Search for the strain along [010] under uniaxial stress that gives Ga2BP3 (Cmc2_1) a target transverse strain

The question is at which strain along [010] under uniaxial stress the transverse strain of Ga2BP3 (Cmc2_1) reaches 0.293 %, within 0.030 %. Calculations with PBEsol in the unnamed code answer it. The set of accessible settings is limited to -1.5, -0.75, +0.75 and +1.5 %.

At +1.5 %, the first run gives -0.275 %. The last result was too low. It follows from physics that a crystal that is stretched in one direction usually shrinks across it. The search accordingly proceeds to -0.75 %. The run gives 0.144 %. The last two results define a straight line. It meets the target near -1.55 %. The next run is at -1.5 %, the nearest available setting, and gives 0.293 %. The condition is fulfilled. No further runs are needed.